The task is to find the biaxial strain in the (100) plane at which the mean nearest-neighbour distance of IrWO6 (P4/mmm) reaches 1.8821 Å, within 0.0010 Å, using PET-MAD-S 1.6 calculations in UPET. Only the settings -1, -0.5, 0, +0.5 and +1 % were available for the runs.

A first run is made at -0.5 % and gives 1.8767 Å. With the value too low, the choice of the next setting follows from the fact that stretching a crystal usually moves its atoms apart. It is 0 %, with a result of 1.8820 Å. That result lies close enough to 1.8821 Å, so no further run is needed.